Finding the share of In replaced by Ga that gives In2AsP (P3m1) the right density

To settle which share of In replaced by Ga yields a density of 4.76 g/cm³ for In2AsP (P3m1), within 0.02 g/cm³, a series of PET-OMat-S calculations was run in UPET. Because runs can only be performed at 0, 16.7, 66.7, 83.3 and 100 %, the question comes down to choosing among these settings.

The first run, at 0 %, gives 4.97 g/cm³. The search began at the edge of the range, where the result turned out too high. That narrowed the options to settings on one side only, and the following run, with 16.7 %, gives 4.93 g/cm³. A straight line through the last two runs reaches the target at about 88 %. The nearest available setting is 83.3 %, which gives 4.66 g/cm³. A linear estimate from the last two runs points to roughly 59 %, so the next run uses the nearest available setting, 66.7 %, and yields 4.75 g/cm³. That falls inside the tolerance, which brings the search to a close.